# Finding the biaxial strain in the (10-10) plane that gives AlB4N5 (R3m) a specified mean nearest-neighbour distance

The task is to find the biaxial strain in the (10-10) plane at which the mean nearest-neighbour distance of AlB4N5 (R3m) reaches 1.557 Å, within 0.002 Å. This is answered by calculations with PET-MAD-S 1.6 in UPET 0.3.1. Calculations can be carried out only at the following settings: -2, -1, 0, +1 and +2 %.

Starting at 0 %, the calculation gives 1.570 Å. It is known that stretching a crystal usually moves its atoms apart. As the value so far is too high, the next setting lies on the side this indicates, and the run at -2 % gives 1.546 Å. Taking the last two runs and assuming a straight line, the target is expected near -1.1 %. The nearest possible setting is -1 %, and it gives 1.558 Å. The target is thus met within the tolerance, and the search concludes after three runs.